# Tuning the density of SnO2 (rutile) through the share of Sn replaced by Ti

To find the share of Sn replaced by Ti at which SnO2 (rutile) attains a density of 5.68 g/cm³, within 0.10 g/cm³, we performed a series of rigid-ion Morse calculations with LAMMPS. Since runs are possible only at 0, 25, 50, 75 and 100 %, the answer is restricted to these values.

We began at 0 %, where the calculation yields 6.97 g/cm³. With the first run at the edge of the range giving too high a value, the search could continue in one direction only, and the run at 50 % then gave 5.68 g/cm³. This value lies within the tolerance, so the search was complete after two runs.